Selecting from crystals of space group P6_3/mmc a crystal with a required minimum direct gap

Out of 14 crystals of space group P6_3/mmc, I looked for one with a minimum direct gap of 3.03 eV, within 0.10 eV. Each candidate was calculated in turn using PBEsol in the unnamed plane-wave code.

The following table shows the formation energy of each candidate, which was obtained in earlier calculations.

| candidate | formation energy (eV/atom) |
|---|---|
| TlBiS2 | −0.43 |
| MgMoN2 | −1.04 |
| YAlO3 | −3.32 |
| Mg3N2 | −0.75 |
| LiScO2 | −2.90 |
| MgO | −2.70 |
| SiO2 | −2.84 |
| LiYO2 | −2.89 |
| MgWN2 | −1.05 |
| LaAgO2 | −2.20 |
| ScTlS2 | −1.42 |
| LiLaO2 | −2.75 |
| BaPdO3 | −1.54 |
| SrTiO3 | −3.21 |

Previous results indicate that, for crystals of space group P6_3/mmc, those with a higher formation energy tend to have a smaller minimum direct gap. I used this to select the candidates. For the first candidate, LiYO2, the minimum direct gap is 3.36 eV. Since the result is too high, I moved to MgO, whose formation energy is higher at −2.70 eV/atom, and this gives 3.27 eV. A linear estimate based on the last two results suggests a formation energy of about −2.19 eV/atom. Of the remaining crystals, LaAgO2 (−2.20 eV/atom) lies nearest to this, and its result is 2.99 eV. This is close enough to 3.03 eV to meet the tolerance, so this crystal is the one that was wanted.